**Screening crystals of space group Fm-3m that contain oxygen by lattice parameter a**

Target: a lattice parameter a of 8.5767 Å, tolerance 0.0300 Å, among 11 crystals of space group Fm-3m that contain oxygen. The calculations use PET-OMAD-S in UPET and treat one candidate at a time. The table gives the known mean atomic mass of each candidate.

\begin{tabular}{lr}
\hline
candidate & mean atomic mass (u) \\
\hline
Sr6SnO8 & 51.49 \\
RbW2O6 & 61.02 \\
Ba2ZnTeO6 & 56.36 \\
WPb3O6 & 90.14 \\
Sr2HfTiO6 & 49.76 \\
Sr2VInO6 & 43.70 \\
Sr2NbAlO6 & 39.11 \\
Ba2YBiO6 & 66.85 \\
Rb2NbSbO6 & 48.16 \\
MgPb2TeO6 & 66.23 \\
TiTaGe2O6 & 47.01 \\
\hline
\end{tabular}

Earlier results on crystals of space group Fm-3m that contain oxygen guide the selection. Where the mean atomic mass is higher, the lattice parameter a is mostly larger as well.

The first calculation treats Ba2ZnTeO6 and yields 8.1803 Å.

The value is too low. Next comes MgPb2TeO6, with a higher mean atomic mass of 66.23 u, and it gives 8.0410 Å.

Against the rule of thumb, MgPb2TeO6 lands further from the target. The mean atomic mass is clearly not the only factor. Since the value is too low, we choose Ba2YBiO6, whose mean atomic mass is higher at 66.85 u. Its result is 8.5698 Å.

This crystal meets the target of 8.5767 Å. The search ends after three runs.